There are 13 candidates, all of them crystals of space group R3. We want one with a minimum direct gap of 3.3 eV, accurate to 0.1 eV. The calculations use r2SCAN, run in VASP 6.6.1.

The table lists the formation energy of each candidate. These values come from earlier calculations.

| candidate | formation energy (eV/atom) |
|---|---|
| Cd2SiSnO6 | -1.9205 |
| Na2TaNbO6 | -2.8613 |
| ScAl2GaSe6 | -1.0305 |
| LuYAl2O6 | -3.4433 |
| Ag3SBr | -0.2832 |
| LiTiSnBiO6 | -2.2010 |
| Al2GaInO6 | -2.6199 |
| Sc3In3WO12 | -2.7588 |
| NaTi2BiO6 | -2.6852 |
| MgCdGePbO6 | -1.7024 |
| Li7VO6 | -2.2520 |
| NaNb2AgO6 | -2.4625 |
| CsCdN3O6 | -0.7254 |

For crystals of space group R3, earlier results link the formation energy to the minimum direct gap. A higher formation energy mostly comes with a smaller minimum direct gap. The search follows this trend.

A first calculation for NaTi2BiO6 yields a minimum direct gap of 3.1 eV. This is too low. So we choose a crystal with a lower formation energy: Na2TaNbO6, with -2.8613 eV/atom. It gives 3.3 eV. That is close enough to 3.3 eV. This crystal is our answer.